## Screening crystals of four elements by mean nearest-neighbour distance

The aim is to find, among 8 crystals of four elements, a crystal whose mean nearest-neighbour distance is 1.9316 Å within 0.0300 Å. We use PBEsol in VASP and calculate one candidate at a time. We already know the mean atomic mass of all candidates. It is listed here.

\begin{tabular}{lr}
\hline
candidate & mean atomic mass (u) \\
\hline
Cd2GeSnP4 (P1) & 68 \\
NbWSiGe (Pmm2) & 94 \\
CaZrFe2O6 (R32) & 34 \\
Y2GaAsN4 (Pm) & 47 \\
SiGePb2O8 (Cmm2) & 54 \\
Sc2GaAuGe2 (Pmm2) & 84 \\
Cs2MnHF5 (I4mm) & 46 \\
CuAuPd4Sn2 (Amm2) & 115 \\
\hline
\end{tabular}

In earlier results for crystals of four elements, a higher mean atomic mass usually came with a larger mean nearest-neighbour distance. The search makes use of this.

We start with CuAuPd4Sn2, which gives 2.7420 Å. Too high, so we pick a lower mean atomic mass. For SiGePb2O8, with 54 u, we get 1.8932 Å. That falls short. A crystal with a higher mean atomic mass is next, namely Sc2GaAuGe2 at 84 u, giving 2.6247 Å. We need a lower value, so we choose Cd2GeSnP4 with its lower mean atomic mass of 68 u. It gives 2.3979 Å. To sum up the search: to reach 1.9316 Å, the wanted crystal would need a mean atomic mass somewhere between 54 u and 68 u. This follows from the rule we used and from the results we already have. Among the candidates not yet tried, none has a mean atomic mass in that range, so we end the search here. The best we reached was 1.8932 Å, for SiGePb2O8.